Finding a wanted work function among films that contain nickel

My question here is which of 11 films that contain nickel reaches a work function of 4.56 eV, with a tolerance of 0.06 eV. I answered it by calculating candidates one after another with r2SCAN in VASP. I begin with the mean nearest-neighbour distance of the candidates, known from earlier calculations and given in the table below.

```
candidate      crystal structure    film  mean nearest-neighbour distance (Å)
TiGaNi(10-10)              P-62m   5.8 Å                                2.463
CoNiSi2(001)                P2_1   4.4 Å                                2.264
Zr2Ni(101)                I4/mcm   8.0 Å                                2.605
ZrAlNi(10-10)              P-62m   5.9 Å                                2.521
LaNi2Ge2(100)             I4/mmm   6.2 Å                                2.470
NiB(001)                    Cmcm   5.9 Å                                1.919
Ni2SiGe(001)              P2_1/m  17.0 Å                                2.289
LaNiSi2(001)                Cmcm   4.1 Å                                2.478
NiPtGe2(100)              Pmn2_1   3.6 Å                                2.462
AlNi(100)                   C2/m  10.7 Å                                2.422
Mg4Ni3(001)                 C2/m   5.3 Å                                2.434
```

To choose among the candidates, I rely on a trend seen in earlier results for films that contain nickel: where the mean nearest-neighbour distance is larger, the work function is mostly smaller. I began with TiGaNi(10-10), for which the work function comes out as 4.26 eV. Since the value falls short of the target, the next candidate should have a smaller mean nearest-neighbour distance. I chose AlNi(100) (2.422 Å) and obtained 4.54 eV. That matches the target of 4.56 eV, and the search among the crystals is complete.